Lattice parameter c of K2AgBi (Cmcm) as a function of share of K replaced by Cs

Task: find the share of K replaced by Cs at which K2AgBi (Cmcm) has a lattice parameter c of 6.63 Å, within 0.03 Å. The runs use PBE in VASP. Runs are possible only at 0, 25, 75 and 100 %.

The calculation at 75 % comes first. It gives 6.94 Å. This is above the target. With only one run, the direction is unclear. So we also run at 25 %. The result is 6.62 Å. This meets the target 6.63 Å. No further runs are needed.